**Pressure as a route to a target elastic constant C12 in CaO (rock salt)**

This search looks for the pressure at which the elastic constant C12 of CaO (rock salt) equals 55.57 GPa, to within 1.00 GPa. All runs are done with PET-OMAD-S in UPET. Only 0, 4, 8, 12 and 16 GPa are possible as settings for the runs.

The search starts at 12 GPa. The result is 72.61 GPa. The value is too high. With only one run the direction is unknown, so the next run is at 4 GPa. It gives 62.11 GPa. A linear estimate from the last two runs points to about -1.0 GPa. The closest setting on offer is 0 GPa. It gives 55.89 GPa. This is within the tolerance, and the search ends after three runs.